# The biaxial strain in the (100) plane at which AlGaO3 (Cm) reaches a given in-plane stress

This part of the data set asks at which biaxial strain in the (100) plane the in-plane stress of AlGaO3 (Cm) reaches 2.25 GPa, within 0.50 GPa. The answer comes from calculations with SevenNet-l3i5 in SevenNet. The settings covered by the runs are -2, -1, +1 and +2 %. No other settings can be checked with this data.

The first run, at -1 %, gives -2.67 GPa. The current value is too low, and more stretching needs more tensile stress. The search therefore moves to +2 %, which gives 4.96 GPa. Following a straight line through the two most recent runs, the target would be met at roughly +0.9 %. At +1 %, the nearest setting, the result is 2.54 GPa. The result is within the tolerance, so the search stops here.